Ionisation energy across films with (10-10) faces and the search for a target value

The task is to pick out, from 9 films with (10-10) faces, a crystal whose ionisation energy is 4.875 eV within 0.030 eV. Each candidate is calculated in turn with PBE+D3, using SIESTA 5.4.2. The structures used here come from an earlier relaxation with PBEsol, not with the method used for these values. For reference, these are the band gaps of the candidates, known from earlier calculations:

| candidate | crystal structure | film | band gap (eV) |
|---|---|---|---|
| AlGa4N5(10-10) | – | 14 Å, Al at the surface | 1.813 |
| SiC(10-10) | wurtzite | 5.3 Å, H-capped | 3.445 |
| GaP(10-10) | wurtzite | 10.0 Å | 1.441 |
| CdTe(10-10) | P3_121 | 9.1 Å | 0.709 |
| AlN(10-10) | wurtzite | 10.8 Å | 2.768 |
| Ga4InN5(10-10) | – | 14 Å, In at the surface | 0.635 |
| Ga4BN5(10-10) | – | 14 Å, B at the surface | 1.972 |
| GaN(10-10) | – | 14 Å, Ga at the surface | 1.758 |
| AlInO3(10-10) | P6_3/mmc | 11.3 Å | 1.329 |

In earlier results for films with (10-10) faces, the ones with a larger band gap were mostly also the ones with a higher ionisation energy, and that guided the order of the search.

The first calculation, for AlN(10-10), gave 5.619 eV.

Too high, so the search moved to a smaller band gap. The next candidate, AlInO3(10-10) with 1.329 eV, gave 5.544 eV.

The value is too high, so the next choice was Ga4InN5(10-10), whose band gap is smaller at 0.635 eV. It came out at 4.579 eV.

From the two latest results, a straight line suggests a band gap of roughly 0.848 eV. Among the remaining candidates, CdTe(10-10) is closest with 0.709 eV. Its result was 4.886 eV.

Since that is close enough to 4.875 eV, this crystal is the one the search was meant to find, and the search ends after four runs.